At which pressure does the lattice parameter c of VCoSe4 (Cmmm) reach 3.4611 Å, within 0.0050 Å? Calculations with AM05 in VASP 6.6.1 answer this. Runs are possible only at 0, 2.5, 5, 7.5 and 10 GPa.

Run 1 at 10 GPa: 3.3891 Å. The current value is too low. Since pressure usually shortens the lattice parameters, the next run uses 7.5 GPa, which gives 3.4116 Å.

A straight line through the last two runs reaches the target at about 2.0 GPa. The nearest available setting, 2.5 GPa, gives 3.4623 Å. The tolerance is met, which completes the search after three runs.